What biaxial strain in the (001) plane brings TaCd3 (Cu3Au type) to the wanted density

At which biaxial strain in the (001) plane does the density of TaCd3 (Cu3Au type) reach 10.89 g/cm³, within 0.01 g/cm³? Calculations with PBE in CP2K 2026.2 answer this. We are restricted to runs at -1, -0.5, 0, +0.5 and +1 %.

We start at +0.5 %. The result is 10.74 g/cm³. The value so far is too low. Since stretching a crystal usually lowers its density, the next setting to try is 0 %, which gives 10.79 g/cm³. The linear estimate from the last two runs is about -1.00 %. The closest setting we can use is -1 %, and there the result is 10.89 g/cm³. That result is close enough to 10.89 g/cm³, and the search stops after three runs.